The search looked for a maximum zone-centre phonon frequency without LO shift of 506.6 cm⁻¹, within 20.0 cm⁻¹, among 13 crystals of space group I-4m2. Each candidate was calculated in turn in UPET 0.3.1 at the PET-OMAD-S level. For all candidates, the mean atomic mass was known beforehand:

| candidate | mean atomic mass (u) |
|---|---|
| NbWMo2Si8 | 57.8 |
| GaGeSbS4 | 56.1 |
| AlIn2As2P | 72.9 |
| ZrTa3Si4C8 | 52.7 |
| YSc2InN4 | 43.7 |
| Mg5Se2S3 | 37.6 |
| Al7SbAs6 | 54.3 |
| In2BSb3 | 101.0 |
| SnAs2Te4 | 111.3 |
| Al2InN3 | 35.1 |
| Cd5Se4S | 91.0 |
| Si2GeSnC2 | 45.3 |
| Ga2InSbAs2 | 87.6 |

The search was guided by a trend seen earlier for crystals of space group I-4m2: where the mean atomic mass was higher, the maximum zone-centre phonon frequency without LO shift was mostly lower.

1. First, NbWMo2Si8 was taken, giving a maximum zone-centre phonon frequency without LO shift of 406.4 cm⁻¹.
2. The value lay below the target, so YSc2InN4, with a lower mean atomic mass (43.7 u), followed. It gave 513.7 cm⁻¹.

This crystal matched the target of 506.6 cm⁻¹, and the search was ended after two runs.